At which biaxial strain in the (010) plane does the band gap of HfSnO4 (Cmmm) reach 3.73 eV, within 0.04 eV? We answer this with G0W0@PBE calculations in ABINIT. Keep in mind that the structures were not relaxed with the same method: the relaxation was done with PBEsol. The available settings are -0.8, 0, +0.8 and +1.6 %, and no others can be used for a run.

We begin with 0 %, which gives 4.04 eV. Too high. With only one point we do not yet know which way to move, so we run at +1.6 % and get 3.66 eV. We now know the target falls between the results at 0 % and +1.6 %. At +0.8 %, a setting between them, we get 3.85 eV. No available setting meets the target. The neighbouring settings +0.8 % and +1.6 % bracket 3.73 eV, yet neither result is within the tolerance. We keep +1.6 % as the closest, with 3.66 eV, and note that a straight line between the two results crosses 3.73 eV at about +1.31 %.

The table below lists every run described above, in the order in which it was made.

| strain (%) | band gap (eV) |
|---|---|
| 0 | 4.04 |
| 1.6 | 3.66 |
| 0.8 | 3.85 |